### Tuning the transverse strain of KScCd2F8 (Cm) by strain along [010] under uniaxial stress

I look for the strain along [010] under uniaxial stress that gives KScCd2F8 (Cm) a transverse strain of 0.3 %, within 0.1 %. Method: MACE-MPA-0, run in MACE 0.3.16. Runs are possible at -1.5, -0.75, +0.75 and +1.5 % only.

The first run, at +1.5 %, gives −0.5 %. I need to correct a value that is too low. Given that a crystal that is stretched in one direction usually shrinks across it, the setting to try is +0.75 %. It yields −0.2 %. A straight line through the last two runs reaches the target at about −0.50 %. The nearest setting available is −0.75 %, which gives 0.3 %. This is close enough to 0.3 %. The search ends after three runs.